Memo: share of Ta replaced by V needed to reach a target lattice parameter b for Ta2O5 (C2/c)

Question: at which share of Ta replaced by V does the lattice parameter b of Ta2O5 (C2/c) reach 4.7713 Å, within 0.0100 Å? Calculations with r2SCAN in the unnamed plane-wave code are used to answer it. Only the following settings can be checked: 0, 25, 50, 75 and 100 %.

Starting at 75 % yields 4.7180 Å. A second point is needed to find the direction, as the value is too low. At 50 % it is 4.7693 Å. That is within tolerance of the target, so the search stops here.